Screening crystals that contain molybdenum for a required density

Target: a density of 8.2 g/cm³, within 0.1 g/cm³. Candidates: 10 crystals that contain molybdenum. Method: SevenNet-l3i5+D3(BJ) in SevenNet, one crystal per run.

We already have the mean atomic mass for all candidates, as listed here.

\begin{tabular}{lrr}
\hline
candidate & structure & mean atomic mass (u) \\
\hline
Mo4Te3SeS4 & Cm & 81.15 \\
WMoSe4 & P-6m2 & 99.28 \\
Nb2Mo2O11 & R-3m & 36.91 \\
MoSeS & P-6m2 & 68.99 \\
W3MoSe4S4 & Cm & 90.97 \\
WMoSe2S2 & Pm & 83.64 \\
MoS2 & P6\_3/mmc & 53.36 \\
WMo3Te2SeS5 & Pm & 80.51 \\
MoSeS & P6\_3mc & 68.99 \\
WMo2Se3S3 & Cm & 78.76 \\
\hline
\end{tabular}

For crystals that contain molybdenum, previous results indicate that the density mostly rises with the mean atomic mass: a higher mean atomic mass tends to mean a higher density. The choice of candidate follows this trend. The first candidate is WMo3Te2SeS5, and its density comes out at 7.0 g/cm³. That is below the target, so the next candidate should have a higher mean atomic mass: WMoSe4, whose mean atomic mass is 99.28 u. It gives 8.2 g/cm³. This crystal meets the target of 8.2 g/cm³ within the tolerance, so it is the one we were looking for, found after two runs.